Matching a wanted minimum direct gap within crystals that contain tellurium

Among 15 crystals that contain tellurium, I looked for one with a minimum direct gap of 1.107 eV, within 0.100 eV. I calculated the minimum direct gap with r2SCAN in VASP, one candidate at a time. I took the crystal structures as relaxed with PBEsol and did not relax them again. For all candidates the mean atomic mass was known beforehand, as listed here.

| candidate | mean atomic mass (u) |
|---|---|
| Ta2Te2O9 (Fdd2) | 58.5 |
| GeTe (R3m) | 100.1 |
| Ga2CdTe4 (I-4) | 108.9 |
| Zn3Te2S (P3m1) | 80.6 |
| Cd5TeS4 (I-4m2) | 81.8 |
| K2YTe2F (Cmmm) | 73.5 |
| Sr2CaTeO6 (C2/m) | 43.9 |
| Mg3Te2Se (P-3m1) | 67.8 |
| Mg3Te2S (P3m1) | 60.0 |
| Sr2MgTeO6 (C2/m) | 42.3 |
| NaBiTe2 (R3m) | 121.8 |
| SnPb4Te3S2 (C2/m) | 139.4 |
| MoTe2O9 (Cmmm) | 41.3 |
| ScSbTe2S (Pm) | 90.8 |
| NaAlTe2 (I4/mcm) | 76.3 |

Earlier results show that, among crystals that contain tellurium, a higher mean atomic mass mostly goes with a smaller minimum direct gap. This guided which candidate I tried next.

The search began with Mg3Te2Se, which gave a minimum direct gap of 2.028 eV.

The result was above the target, so the next run was ScSbTe2S, with its higher mean atomic mass of 90.8 u. It gave 1.072 eV.

This crystal is the one I was looking for, so the search ends here.